The question is at which strain along [010] under uniaxial stress the band gap of Ge2Sn2TeSe3 (Pm) reaches 0.44 eV, within 0.01 eV. I approached it with rev-vdW-DF2 calculations in CP2K. No settings other than -0.8, 0, +0.8 and +1.6 % can be used for the runs.

At +0.8 %, the calculation gives 0.41 eV.

Too low, but with only one run the direction is unknown. A run at +1.6 % gave 0.45 eV.

With the result inside the tolerance, the search stops at this point.